You wanted to know at which pressure CaHfAl2O6 (R32) has a minimum direct gap of 5.994 eV, to within 0.009 eV. I ran HSE06@PBE in GPAW 26.7.0 at several settings to find out. The crystal structures were relaxed with r2SCAN before these calculations. Runs are possible at 0, 2.5, 5, 7.5 and 10 GPa and at no setting in between.

Starting at 2.5 GPa, the calculation gave 5.870 eV. Since the value was too low and a single run gives no direction, I tried 5 GPa next and got 5.914 eV. A linear estimate from the last two runs gives about 9.5 GPa. Running at 10 GPa, the nearest setting available, gave 5.995 eV. Since that falls inside the tolerance, no further runs were needed. In total it took three runs.